### Effective hole mass as a selection criterion for crystals of space group Cm

Among 11 crystals of space group Cm, the one with an effective hole mass of 0.176 mₑ, within 0.020 mₑ, is sought. The effective hole mass is calculated with WC in GPAW 26.7.0 for one candidate at a time. These calculations were performed on structures that had already been relaxed at the PBEsol level. Below, each candidate is listed with its band gap from earlier calculations.

| candidate | band gap (eV) |
|---|---|
| Mg2ZnHg2Te5 | 0.64 |
| ZnCd2HgTe4 | 0.31 |
| AlGaInP3 | 1.45 |
| Al2Ga3AsP4 | 1.35 |
| Zn2SO | 1.18 |
| AlGa2B3N6 | 2.93 |
| Al2GaIn2P5 | 1.40 |
| Al2InSb2As | 0.53 |
| Sc2GaIn3N6 | 1.09 |
| Si9Ge2Sn | 0.31 |
| SiGeSnN4 | 1.09 |

Earlier results for crystals of space group Cm show that those with a larger band gap mostly have a larger effective hole mass. This is used to guide the choice of candidates.

As the first candidate, Al2GaIn2P5 is calculated, and its effective hole mass comes out as 0.252 mₑ. A smaller band gap is sought in the next candidate because the last result lies above the target. This leads to Sc2GaIn3N6, with 1.09 eV, which gives 0.438 mₑ. Contrary to expectation, Sc2GaIn3N6 gives a value further from the target. This indicates that the band gap is not all that counts, and further candidates are considered. A smaller band gap is sought in the next candidate because the last result lies above the target. This leads to ZnCd2HgTe4, with 0.31 eV, which gives 0.078 mₑ. A linear estimate from the last two results places the target near a band gap of 0.52 eV. The closest remaining candidate is Al2InSb2As, at 0.53 eV, which yields 0.121 mₑ. From the last two results, a linear estimate points to a band gap of roughly 0.81 eV. Among those left, Mg2ZnHg2Te5 is closest with 0.64 eV. It returns 0.164 mₑ. With this result inside the tolerance, the crystal is identified as the one sought, after five runs.